Runs with PBEsol in VASP were made to find the pressure at which ZrHfSnSe6 (P3m1) had a volume per atom of 23.92 Å³, within 0.03 Å³. Only the settings 0, 0.5, 1 and 1.5 GPa were available for the runs.

The first run, at 0 GPa, gave 24.37 Å³. The current value was too high, and pressure lowers the volume per atom. Accordingly, 1 GPa was chosen as the next setting. Its run gave 23.94 Å³. This was within the tolerance of the target, and the search ended after two runs.